We seek the pressure at which S (C2/m) attains a band gap of 0.8 eV to within 0.1 eV, determining it through HSE06+D3(BJ) calculations in VASP 6.6.1. The structures had been optimised beforehand with r2SCAN+D3(BJ), a different method from that of the present calculations. In practice this question can only be addressed at 0, 2, 4 and 8 GPa, since these are the only settings at which runs are possible.

At 0 GPa, the initial calculation yields 1.3 eV. A value that is too high at the very end of the range leaves only the settings on one side to be tried, and the search accordingly moved to 4 GPa, where the result was 0.5 eV. A linear estimate based on the two latest runs gives roughly 2.5 GPa, and the calculation at the closest available setting, 2 GPa, returns 0.8 eV. This lies within the tolerance, and the search ended there.